Selection of films with (100) faces that contain tin by work function

Among 9 films with (100) faces that contain tin, one with a work function of 3.978 eV, within 0.020 eV, was sought. Candidates were calculated one after another with PBE, using GPAW.

The following table lists the mean nearest-neighbour distance of every candidate, as obtained in earlier calculations.

\begin{tabular}{lrrr}
\hline
candidate & crystal structure & film & mean nearest-neighbour distance (Å) \\
\hline
TiSnAs2Te2(100) & Imm2 & 5.5 Å & 2.707 \\
Sn(100) & Imma & 5.8 Å & 3.026 \\
MnGeSn(100) & P4/nmm & 4.3 Å & 2.653 \\
Cd2SnTe3(100) & I4/mmm & 6.6 Å & 3.009 \\
Si2GeSnC2(100) & I-4m2 & 5.3 Å & 2.033 \\
Sn3TeSe2(100) & Immm & 6.5 Å & 2.939 \\
GeSn(100) & Fmmm & 8.2 Å & 2.726 \\
W5Si5Ge3Sn2(100) & – & 8 Å, Sn at the surface & 2.612 \\
Mg6SiGeSn(100) & Imm2 & 6.9 Å & 2.756 \\
\hline
\end{tabular}

Among films with (100) faces that contain tin, a larger mean nearest-neighbour distance had mostly gone with a smaller work function in earlier results. The choice was guided by this.

The search began with Cd2SnTe3(100), which gave 4.566 eV.

To bring the value down, Sn(100) was calculated next, its mean nearest-neighbour distance being 3.026 Å and thus larger. The result was 3.969 eV.

The crystal therefore met the requirement, and the search stopped here.